Which of the sheets that contain tungsten has the energy above the bulk I need

I looked for a crystal among 9 sheets that contain tungsten with an energy above the bulk of 0.489 J/m², give or take 0.003 J/m². Each candidate was calculated in turn with PET-OMat-S+D3(BJ) in UPET.

The mean nearest-neighbour distance of each candidate is already known from earlier calculations, and I list it in the table below.

```
candidate	form	mean nearest-neighbour distance (Å)
WMoTeSe3	2 layers	2.5635
WTeSe	4 layers	2.6053
WS2	single layer	2.4107
WMo2Se3S3	2 layers	2.4414
WMoSeS3	single layer	2.4228
WMoSe3S	single layer	2.4700
WMoSe4	3 layers	2.5307
W2TeSe3	single layer	2.5704
WMo2S6	single layer	2.4032
```

In earlier results for sheets that contain tungsten, the energy above the bulk is mostly higher when the mean nearest-neighbour distance is larger. This trend guides the choice.

The search starts at WMoSeS3, whose energy above the bulk is 0.516 J/m². Above the target, so I went to a smaller mean nearest-neighbour distance. WMo2S6 (2.4032 Å) gives 0.489 J/m². This crystal is the match, and the search is finished after two runs.